Our question concerns TaCo2Rh (P4/mmm): which biaxial strain in the (100) plane yields a density of 13.28 g/cm³ within 0.02 g/cm³? We proceed by running PBEsol calculations in VASP. Since calculations could be done at -0.75, 0, +0.75 and +1.5 % only, the question must be answered among these values.

Starting at 0 %, we find 13.34 g/cm³. At present the result is too high. We know that stretching a crystal usually lowers its density, and this points towards +1.5 %. That setting gives 13.14 g/cm³. A linear estimate based on the last two results gives about +0.45 %. The closest setting available is +0.75 %, and there the result is 13.24 g/cm³. Here the search finds no suitable setting. 13.28 g/cm³ falls between the results of 0 % and +0.75 %, two neighbouring settings, and both lie outside the tolerance. The closest result is that of +0.75 %, namely 13.24 g/cm³, and a linear interpolation suggests +0.45 %.